# The thickness of a film with (11-20) faces that gives Al2AsP (R3m) a chosen ionisation energy

At which thickness of a film with (11-20) faces does the ionisation energy of Al2AsP (R3m) come to 5.485 eV, within 0.009 eV? Calculations with PBEsol in GPAW 26.7.0 answer this. Only the settings 3.9, 7.9, 11.8 and 15.8 Å are available for this search.

The initial setting is 7.9 Å, and the result is 5.572 eV. That exceeds the target. To learn which way to go, a second run at 11.8 Å follows and returns 5.508 eV.

Continuing the same way, the search tries 15.8 Å, which yields 5.486 eV. The value falls within the tolerance of the target, which ends the search.